# A target band gap on the k-point mesh among crystals of space group Pmn2_1

Problem: which of 13 crystals of space group Pmn2_1 has a band gap on the k-point mesh of 1.52 eV, within 0.10 eV? The band gap on the k-point mesh is calculated with PBE+U in VASP 6.6.1, one candidate at a time. A gap below 0.1 eV counts as zero.

The mean atomic mass is already known for each candidate and is listed below.

```
candidate   mean atomic mass (u)
CaYCr2O6                      33
CaYMn2O6                      33
Li2VAgO4                      30
Mg2MnCr2O8                    26
Na2FeGeO4                     30
SrCo2Si2O7                    31
Mg2Mn2CrO8                    26
CoCu2SiO4                     35
RbTaV3O9                      40
BaTmMn2O6                     51
VTl5O4                       114
RbNbMn3O9                     35
Cr2CdB2O7                     29
```

Earlier results for crystals of space group Pmn2_1 show that those with a higher mean atomic mass mostly have a smaller band gap on the k-point mesh. This guides the choice of the next candidate.

Li2VAgO4 is calculated first and gives 2.39 eV. To lower the result, RbTaV3O9 is taken next, with a higher mean atomic mass of 40 u. It gives 1.50 eV. The tolerance is met, and the search ends with this crystal.